## Adjusting the strain along [001] under uniaxial stress to reach a required uniaxial stress of CoCu2SnSe4 (Fmm2)

The question is at which strain along [001] under uniaxial stress the uniaxial stress of CoCu2SnSe4 (Fmm2) reaches -0.88 GPa, within 0.10 GPa. This is answered by calculations with PBEsol in VASP. Runs can only be performed at the following settings: -3, -1.5, +1.5 and +3 %.

At -3 %, a value of -1.06 GPa is obtained. The value so far is too low. Since more stretching needs more tensile stress, the next run uses -1.5 %, which gives -0.56 GPa. The closest result is -1.06 GPa, obtained with -3 %, and it is still outside the tolerance. The target of -0.88 GPa lies between the results for -3 % and -1.5 %, which are neighbouring settings, so no further setting can be tried. Linear interpolation gives about -2.5 % as the point where the target would be reached.